For Nb5Ge3 (I4/mcm), the question is which biaxial strain in the (001) plane brings the mean nearest-neighbour distance to 2.6563 Å, within 0.0030 Å. This is answered by calculations with r2SCAN in VASP 6.6.1. Runs are limited to -2, -1, 0, +1 and +2 %, and no intermediate settings are available.

Starting at 0 %, we obtain 2.6283 Å.

Physically, stretching a crystal usually moves its atoms apart. As the value so far is too low, the next run was made with +2 %, which yields 2.6555 Å. With this, the target of 2.6563 Å is met within the tolerance, and the search stops here.